Here we search 11 crystals that contain oxygen for a density of 11.160 g/cm³. The tolerance is 0.200 g/cm³. We calculate one candidate after the other with LDA in VASP 6.6.1. Here is the mean atomic mass of each candidate. These values are already known.

```
candidate  structure  mean atomic mass (u)
ZrHfO4          Pmmn                 55.62
KTi2AlO6        Amm2                 25.78
Lu2O3          P-3m1                 79.59
Ba2CuHgO4     P4/mmm                 75.35
WTeSe3O3        Cmm2                 74.54
SrCaTi2O6       Imm2                 31.94
HfSiO4         I-4m2                 45.10
Ba2ScNbO6      Fm-3m                 50.85
MgSiO3          C2/c                 20.08
GdAlO3          P3m1                 46.45
Ba2HfO4       I4/mmm                 73.88
```

Among crystals that contain oxygen, a higher mean atomic mass mostly goes with a higher density, according to earlier results. That helps us pick the next candidate. First candidate: MgSiO3. Its density is 3.176 g/cm³. The result is too low. We move to a higher mean atomic mass and take Lu2O3 (79.59 u). It gives 11.172 g/cm³. It meets the target within the tolerance. We have found our crystal.